The aim here is an in-plane stress of -3.734 GPa for FeNi (P4/nmm), to within 0.300 GPa, by adjusting the biaxial strain in the (110) plane. Each trial is a calculation with PBE in VASP. Only the following settings can be computed: -2, -1, +1 and +2 %.

We begin at -1 %, which gives -1.677 GPa. It is known that more stretching needs more tensile stress. Because the result obtained so far is too high, the next run uses -2 %, and it yields -3.555 GPa. This result is within the tolerance, which brings the search to an end.